At which biaxial strain in the (0001) plane does the volume per atom of SrGaSiH (P3m1) come to 19.139 Å³, within 0.040 Å³? We settle this by calculations with PET-MAD-S 1.6 in UPET 0.3.1. Calculations are available only at the following settings: -2, -1, 0, +1 and +2 %.

Starting at -1 %, the result is 18.462 Å³. The value so far is too low. Since stretching a crystal usually gives it more volume, the next setting to try is +1 %, which gives 18.899 Å³. The last two runs, joined by a straight line, suggest about +2.1 %. We therefore try +2 %, the nearest available setting, which gives 19.116 Å³. This is within the tolerance, so the search ends here after three runs.